For SrNbO3 (cubic perovskite), runs with PET-OMat-S in UPET search for the biaxial strain in the (110) plane that brings the volume per atom to 13.77 Å³, within 0.02 Å³. Sampling is restricted to -1.5, -0.75, 0, +0.75 and +1.5 %, with nothing in between.

A first calculation at 0 % returns 13.68 Å³. So far the result is too low. Because stretching a crystal usually gives it more volume, the search turns to +1.5 %. The run there gives 13.89 Å³.

A straight line through the last two runs reaches the target at about +0.64 %. The nearest available setting, +0.75 %, gives 13.78 Å³. This falls within the tolerance, so the search for 13.77 Å³ ends with three runs.